Target: ionisation energy of 5.0 eV (tolerance 0.2 eV). Candidates: 16 films with (0001) faces. Method: PBEsol, VASP 6.6.1, one candidate per run. Crystal structures were relaxed with PBE before these calculations.

The table lists the band gap of every candidate, taken from earlier calculations.

```
candidate       crystal structure                    film  band gap (eV)
Ge5S4O6(0001)                   –  10 Å, S at the surface          1.106
ScInO3(0001)                  R-3                  19.4 Å          2.744
SnO2(0001)                 P3_221                   8.5 Å          1.743
Li3Bi(0001)              P6_3/mmc                   8.5 Å          0.933
TlMo3Te3(0001)             P6_3/m                   9.2 Å          0.182
LiTaO3(0001)                  R-3                  19.3 Å          4.424
Rh2S3(0001)                  R-3c                   7.9 Å          0.188
SiO2(0001)                 P3_221                   7.4 Å          3.473
Sn3N4(0001)                P6_3/m                   6.9 Å          0.237
Rh2O3(0001)                  R-3c                  14.0 Å          0.407
ScAl2N3(0001)               P-3m1                  12.7 Å          2.702
Y2O3(0001)                   R-3c                   7.6 Å          2.716
K3P(0001)                P6_3/mmc                   5.1 Å          0.279
GeO2(0001)                      –  10 Å, O at the surface          3.229
Al2O3(0001)                  R-3c                   6.6 Å          4.912
LaCl3(0001)                P6_3/m                   8.8 Å          3.705
```

For films with (0001) faces, earlier results indicate that the ionisation energy is mostly higher where the band gap is larger. Candidates are selected accordingly.

First calculated: LaCl3(0001), with an ionisation energy of 7.2 eV. This is too high, so a crystal with a smaller band gap is next: SnO2(0001), with 1.743 eV. It gives 7.5 eV. For SnO2(0001), the deviation from the target increased despite the trend in band gap. The rule of thumb does not hold in every case. Since the value is above the target, TlMo3Te3(0001) is chosen for its smaller band gap (0.182 eV). Result: 4.5 eV. Fitting a straight line to the last two points gives a band gap of about 0.442 eV. Rh2O3(0001), at 0.407 eV, is the nearest match left. It yields 5.0 eV. The result matches 5.0 eV, so this crystal is the one sought. The search ends after four runs.